We want to know at which biaxial strain in the (0001) plane the lattice thermal conductivity at 300 K of AlF3 (R-3c) comes to 17.71 W/(m K), allowing a deviation of 0.20 W/(m K). Calculations with PET-OMat-S in UPET give the answer. Keep in mind that the settings are fixed in advance. Only -3, -1.5, 0 and +1.5 % can be used.

As a starting point, we take 0 %. The result is 16.43 W/(m K). The result lies too low. One point alone does not show the trend, so we add a run at +1.5 %, which yields 14.26 W/(m K). The last two runs define a straight line, which crosses the target at about −0.9 %. At −1.5 %, the nearest available setting, the result is 17.63 W/(m K). Since this is close enough to 17.71 W/(m K), the search is complete.

For reference, the following table collects every run from this section in the order they were made.

```
strain (%)  lattice thermal conductivity at 300 K (W/(m K))
0                                                     16.43
1.5                                                   14.26
−1.5                                                  17.63
```